## Worked example: tuning the lattice parameter a of AlP (zinc blende) through the pressure

The task in this exercise is to find the pressure that brings the lattice parameter a of AlP (zinc blende) to 5.3613 Å, to within 0.0080 Å, using PET-MAD-S 1.6 as implemented in UPET 0.3.1. Calculations are available only at the following settings: 0, 2, 4, 6 and 8 GPa.

We begin at 0 GPa and obtain 5.4759 Å. Recall that pressure usually shortens the lattice parameters. The value so far being too high, the next run takes 2 GPa, and the result is 5.4325 Å. A straight line through the last two runs reaches the target at about 5.3 GPa. The nearest available setting is 6 GPa, which gives 5.3579 Å. This is within the tolerance, so the search ends.